A search among crystals of space group Cm that contain arsenic for a given density

The question here is which of 10 crystals of space group Cm that contain arsenic has a density of 4.562 g/cm³, within 0.030 g/cm³, where the density is calculated with PET-OMat-S in UPET one candidate at a time. Below, each candidate is shown with its mean atomic mass, known beforehand.

| candidate | mean atomic mass (u) |
|---|---|
| Ga4AsP3 | 55.84 |
| Al4AsP3 | 34.47 |
| Al2Ga3InAs5P | 65.29 |
| Al2In4As3P3 | 69.24 |
| AlGa2In2As4P | 72.67 |
| Ga5SbAs4 | 77.01 |
| TaNbAs2 | 105.92 |
| In4AsP3 | 78.39 |
| GaAlAs2 | 61.64 |
| Ga4Sb2AsP | 78.54 |

For crystals of space group Cm that contain arsenic, earlier results suggest that the mean atomic mass and the density mostly rise together, so those with a higher mean atomic mass tend to have a higher density. This guides the choice. The search begins with Ga4Sb2AsP, at 5.027 g/cm³. That is too high, so a crystal with a lower mean atomic mass is next: AlGa2In2As4P, whose mean atomic mass is 72.67 u. It gives 4.774 g/cm³. From a straight line through the previous two points, the target should correspond to a mean atomic mass near 67.75 u. Al2In4As3P3, with 69.24 u, is the closest candidate left and comes out at 4.450 g/cm³. The search is closed without a match. In the course of three runs, the computed results and the search rule together indicated that the crystal we want should have a mean atomic mass between 69.24 u and 72.67 u, yet none of the candidates still left to try has a mean atomic mass in that span. The closest we came was with Al2In4As3P3, at 4.450 g/cm³.